We search 11 crystals that contain lead for a minimum direct gap of 0.86 eV within 0.06 eV, running HSE06 in VASP 6.6.1 for one candidate after another. The crystal structures were relaxed beforehand with r2SCAN+rVV10.

For all candidates, the mean atomic mass is known in advance:

\begin{tabular}{lrr}
\hline
candidate & structure & mean atomic mass (u) \\
\hline
PbBi2Te4 & R-3m & 162.22 \\
PbS & P6\_3mc & 119.63 \\
ScPbSbBr2 & P-6m2 & 106.74 \\
ZnCdPb2O4 & P4mm & 82.02 \\
SnPbBr4 & P4/nmm & 107.59 \\
YPbPI2 & P-6m2 & 116.18 \\
PbSb2Te4 & R-3m & 137.30 \\
AgPbBrO & P4/nmm & 102.74 \\
ScPbAsBr2 & P-6m2 & 97.38 \\
TaPb2BiO6 & Pmm2 & 90.03 \\
PbSe & P4/nmm & 143.09 \\
\hline
\end{tabular}

In earlier results for crystals that contain lead, the minimum direct gap is mostly smaller where the mean atomic mass is higher. The search relies on this within these crystals.

First, ScPbSbBr2 is calculated, giving a minimum direct gap of 1.35 eV.

That is too high, so a crystal with a higher mean atomic mass comes next: PbS, with a mean atomic mass of 119.63 u. It gives 0.87 eV.

It is the crystal that was looked for, found after two runs.